Using LDA in VASP, we searched for the biaxial strain in its plane that brings the mean nearest-neighbour distance of FeBi2Se4 (single layer) to 2.7239 Å, with a tolerance of 0.0030 Å. Only the settings 0, +1.5, +3 and +6 % were available for runs, and no values between them have been computed.

A first run at 0 % yielded 2.7114 Å. Since stretching a crystal usually moves its atoms apart, and the value found so far was too low, the search shifted to +1.5 %, where the result was 2.7246 Å. The result matches the target of 2.7239 Å within the tolerance, and with two runs made the search was finished.